The aim is to find which of 12 crystals of space group P-4m2 has a Young's modulus of 47 GPa, to within 6 GPa. The Young's modulus is calculated for one candidate at a time with PBE in VASP. The volume per atom of each candidate is known from earlier calculations and is listed below.

\begin{tabular}{lr}
\hline
candidate & volume per atom (Å³) \\
\hline
InAlN2 & 13.1 \\
Si3Ge & 21.1 \\
CdHgS2 & 26.5 \\
Ga2AsN & 17.1 \\
GaAlSb2 & 30.1 \\
AlBN2 & 8.2 \\
Si3C & 14.9 \\
Zn4TeSeS2 & 23.2 \\
HgCdTe2 & 36.6 \\
Al2AsP & 22.1 \\
InCuTe2 & 31.3 \\
In2PN & 20.8 \\
\hline
\end{tabular}

Among crystals of space group P-4m2, a larger volume per atom has mostly gone with a lower Young's modulus in earlier results. This trend is used to choose which candidate to try. Ga2AsN is taken first, and its Young's modulus is 116 GPa. With the value above the target, a candidate with a larger volume per atom is needed, and Al2AsP (22.1 Å³) gives 109 GPa. The result lies above the target. The next choice, GaAlSb2, has a larger volume per atom of 30.1 Å³ and gives 72 GPa. A straight line through the two most recent results gives an estimated volume per atom of 35.5 Å³ for the target. HgCdTe2, whose volume per atom of 36.6 Å³ is the nearest available, gives 35 GPa. Drawing a straight line through the two latest results gives a volume per atom of about 34.5 Å³. InCuTe2, with 31.3 Å³, is the nearest of those remaining and gives 50 GPa. This meets the target of 47 GPa to within tolerance, and the search among the crystals ends.